Question: at which strain along [111] under uniaxial stress does the volume per atom of BaTiO3 (cubic perovskite) reach 12.59 Å³, within 0.01 Å³? Calculations with PBEsol in Quantum ESPRESSO are used to answer it. Only the following settings can be checked: -3.6, -2.4, -1.2 and 0 %.

Starting at −1.2 % yields 12.51 Å³. The value so far is too low. Since stretching a crystal usually gives it more volume, the next run moves to 0 %, which gives 12.59 Å³. That is within tolerance of the target, so the search stops here.